Screening films with (11-20) faces for a set electron affinity

We have 13 films with (11-20) faces and want one with an electron affinity of 3.671 eV, give or take 0.050 eV. Each candidate gets its own WC calculation in GPAW 26.7.0. All calculations start from crystal structures that PBEsol has already relaxed.

Each candidate's band gap comes from earlier calculations and appears in the table below.

```
candidate              crystal structure                    film  band gap (eV)
AlBN2(11-20)                        P3m1                   4.3 Å          1.886
Ga4SbAsN2(11-20)                       –  7 Å, Sb at the surface          0.568
SrCd2SbAs(11-20)                       –  9 Å, As at the surface          0.454
SiC2(11-20)                        P-3m1                   4.4 Å          0.171
MgZnSe2(11-20)                       R3m                  12.2 Å          2.069
AlGaInP3(11-20)                     P3m1                   5.9 Å          0.527
ZnSe(11-20)                     wurtzite                   8.0 Å          2.212
Y6Sc3Al3Se4O14(11-20)                  –  8 Å, Se at the surface          2.503
Al2SbP(11-20)                        R3m                   4.1 Å          1.853
AlGaPN(11-20)                       P3m1                   6.9 Å          1.542
BiSb(11-20)                          R3m                   6.7 Å          0.188
GaBSbAs(11-20)                       R3m                   7.7 Å          0.558
KBrO3(11-20)                         R3m                  14.8 Å          3.867
```

In earlier results for films with (11-20) faces, candidates whose band gap is larger mostly have an electron affinity that is smaller. This guides which one the search tries. BiSb(11-20) goes first, with an electron affinity of 4.347 eV. Too high. We turn to AlGaPN(11-20), whose band gap is larger at 1.542 eV, and obtain 3.695 eV. That matches the target of 3.671 eV, and the search ends after two runs.